Ca2ScVO6 (I4/m): minimum direct gap against biaxial strain in the (001) plane

Runs with PBE in GPAW 26.7.0 are used to find the biaxial strain in the (001) plane at which Ca2ScVO6 (I4/m) reaches a minimum direct gap of 1.70 eV. A deviation of up to 0.01 eV is accepted. Runs are possible only at -2, -1, 0, +1 and +2 %.

We start at 0 %. The result is 1.57 eV. The value is below the target. The direction is not yet known, so a second run follows at −1 %. It gives 1.65 eV. The last two runs, joined by a straight line, hit the target near −1.6 %. The closest available setting is −2 %, which gives 1.71 eV. This is close enough to the target of 1.70 eV. The search is complete.